## Adjusting pressure to reach a target mean nearest-neighbour distance for Hg3Te2Se (I-4m2)

This section determines the pressure for which the mean nearest-neighbour distance of Hg3Te2Se (I-4m2) is 2.726 Å within 0.006 Å. All runs use PET-OMat-S in UPET. Runs are available at 0, 2, 4 and 6 GPa and at no intermediate or further settings.

Starting at 0 GPa, the calculated value is 2.810 Å.

It is known that pressure usually brings the atoms closer together. With the current value too high, this points to 4 GPa as the next setting. The run gave 2.728 Å.

The result is within the tolerance, which ends the search. In total, two runs were needed.